Which of the crystals that contain oxygen meets the refractive index requirement

We look for a crystal with a refractive index of 2.4, within 0.1, among 11 crystals that contain oxygen. Candidates are calculated one at a time with PBE, using VASP. The following table gives the band gap of the candidates, based on earlier calculations.

```
candidate,band gap (eV)
SiO2 (P3_221),5.7
Ca2ZrSnO6 (P4/mmm),2.5
Zr2GeO6 (C2),4.5
ScAlAg2O4 (P-3m1),1.6
LuTaO4 (I-4m2),2.6
Si2P2O (Cmc2_1),1.5
HfSnO4 (I4_1/amd),2.4
LiScN2O7 (C2),2.1
MgHfO3 (R-3),5.1
Sr2TiO4 (I4/mmm),2.0
Ca2Ta2O7 (Fd-3m),2.3
```

Earlier results for crystals that contain oxygen show that those with a larger band gap mostly have a lower refractive index. This guides the choice of candidates.

The first candidate is Ca2Ta2O7, and its refractive index comes out at 2.2. That is too low. A candidate with a smaller band gap is needed, so Si2P2O (1.5 eV) comes next and gives 2.7. From the last two results, a straight line reaches the target at a band gap of roughly 2.0 eV. The remaining candidate closest to this is Sr2TiO4, at 2.0 eV, and it gives 2.2. A linear estimate puts the target at a band gap of about 1.8 eV. Of the remaining crystals, ScAlAg2O4 comes closest with 1.6 eV, and its calculation gives 2.4. This crystal meets the requirement, and the search ends here.